The aim was to find, among 11 crystals that contain molybdenum, one whose elastic constant C44 is 120.99 GPa to within 3.00 GPa. I used PET-OMat-S in UPET 0.3.1 and calculated one candidate at a time. I start from the formation energies obtained in earlier calculations, which the table below gives for each candidate.

```json
[
  {"candidate": "TiRu2Mo (P4/mmm)", "formation energy (eV/atom)": -0.272},
  {"candidate": "TiTa2Mo3 (P4/mmm)", "formation energy (eV/atom)": -0.127},
  {"candidate": "Ga2FeMoGe2 (P-4m2)", "formation energy (eV/atom)": -0.016},
  {"candidate": "Al5Mo (R32)", "formation energy (eV/atom)": -0.229},
  {"candidate": "Cr4W3MoN8 (P-3m1)", "formation energy (eV/atom)": -0.438},
  {"candidate": "TaCo4Mo (F-43m)", "formation energy (eV/atom)": -0.094},
  {"candidate": "Al3Mo2 (I4/mmm)", "formation energy (eV/atom)": -0.099},
  {"candidate": "GaFeMo (I4mm)", "formation energy (eV/atom)": -0.070},
  {"candidate": "Al6CoCuMo (I4mm)", "formation energy (eV/atom)": -0.049},
  {"candidate": "Ti2Fe8WMo (P3m1)", "formation energy (eV/atom)": -0.135},
  {"candidate": "AlCo2Mo (Heusler)", "formation energy (eV/atom)": -0.199}
]
```

I relied on a trend seen in earlier results for crystals that contain molybdenum: where the formation energy is higher, the elastic constant C44 mostly falls.

1. I started with Al6CoCuMo, which gives 46.31 GPa.
2. Too low, so I looked for a lower formation energy and took Al5Mo (-0.229 eV/atom). The result is 112.71 GPa.
3. A straight line through the last two results puts the target at a formation energy of about -0.251 eV/atom. Of the remaining candidates, TiRu2Mo comes closest (-0.272 eV/atom), and it gives 121.19 GPa.

I therefore take this crystal as the answer to the search, after three runs in total.